For Si (diamond), the share of Si replaced by Ge was varied to bring the volume per atom to 20.4 Å³, within 0.2 Å³. Each run was a PET-OMat-S calculation in UPET. The only settings at which runs could be carried out were 0, 25, 62.5, 87.5 and 100 %.

A first run was made at 100 %. It gave 24.0 Å³. With the first result too high at the outermost setting, only one direction was left to search. I then ran 62.5 %, and it gave 22.4 Å³.

A linear estimate from the last two runs put the target at about 16 %. The closest setting available was 25 %, and the run there gave 21.1 Å³. From a straight line through the two most recent runs, the target lay at about 5 %. The next run was made at 0 %, the nearest available setting, and gave 20.4 Å³. This result was close enough to the target of 20.4 Å³, and the search was stopped after four runs.